Target: mean nearest-neighbour distance of TiNb4VN6 (Pmm2) equal to 2.131 Å, tolerance 0.001 Å. Variable: pressure. Method: r2SCAN. Program: VASP 6.6.1. Runs are available only at the following settings: 0, 4, 8 and 12 GPa.

First run: setting 0 GPa, result 2.138 Å. Because pressure usually brings the atoms closer together, and the value obtained so far is too high, the search moves to 8 GPa. This run gives 2.124 Å. A straight line through the last two runs reaches the target at about 4.0 GPa. The nearest available setting is 4 GPa, which gives 2.131 Å. This meets the target within the tolerance, which concludes the search.